# Selecting from crystals that contain silicon by minimum direct gap

Which of 14 crystals that contain silicon has a minimum direct gap of 5.436 eV, within 0.200 eV? We calculated the minimum direct gap with LDA in ABINIT, one candidate at a time. Before these calculations, the structures were relaxed with PBE.

For each candidate, the table gives the known mean atomic mass.

```
candidate,structure,mean atomic mass (u)
TiSiO4,F-43m,23.32
Zr2HfSiO8,P-4m2,43.08
Si5GeN8,Pm,23.22
ZrSiO4,Cmmm,30.55
SiGeN2O,Cm,28.95
Na2Si2O5,Ccc2,20.24
SiC,zinc blende,20.05
Si5Ge3,Cmm2,44.79
HfSiO4,P-42_1m,45.10
Si3SnO8,C2,27.58
HfSiO4,F-43m,45.10
SnSiO4,F-43m,35.13
SiO2,I4_1/amd,20.03
Mg2SiSnO6,R3,29.14
```

The choice of candidates followed a trend from earlier results for crystals that contain silicon. In these, the minimum direct gap mostly falls as the mean atomic mass rises.

1. The first calculation, for SiO2 (I4_1/amd), gives 6.438 eV.
2. The value is too high. The next candidate, SiGeN2O, has a higher mean atomic mass of 28.95 u and gives 3.187 eV.
3. A straight line through the last two results puts the target at a mean atomic mass of about 22.78 u. Of the remaining candidates, Si5GeN8 comes nearest (23.22 u). It gives 3.997 eV.
4. To raise the result, we chose SiC, whose mean atomic mass is lower (20.05 u). This gives 4.509 eV.

The search ends here with no result. The mean atomic mass sought lies between 20.03 u and 20.05 u, as follows from the computed values and the search rule. None of the uncomputed candidates falls in this window. The closest result remains that of SiC, at 4.509 eV, against a target of 5.436 eV.